The search covers 12 crystals of space group Imm2 and looks for a formation energy of -0.9043 eV/atom within 0.0600 eV/atom. Each candidate is calculated in turn with SCAN in VASP. Each candidate's volume per atom, as obtained in earlier calculations, is given here.

| candidate | volume per atom (Å³) |
|---|---|
| Si4Ge5Sn | 22.6 |
| AlIn4AsP4 | 24.9 |
| Ge9Pb | 24.5 |
| YSc3InN5 | 12.3 |
| NbVP2 | 14.5 |
| YGa3InN5 | 11.1 |
| Ga3Sb2P | 25.5 |
| TiTaN2 | 10.2 |
| In4BAsP4 | 22.8 |
| TaVP2 | 14.3 |
| Ge9Sn | 24.1 |
| Si3GeSn2 | 24.8 |

Among crystals of space group Imm2, earlier results show that a larger volume per atom mostly goes with a higher formation energy. This guides the choice of candidates. Starting with In4BAsP4, the result is -0.0854 eV/atom. Since the value is too high, the next candidate is NbVP2, whose volume per atom is smaller (14.5 Å³). Result: -0.9356 eV/atom. This crystal is the match, found after two runs.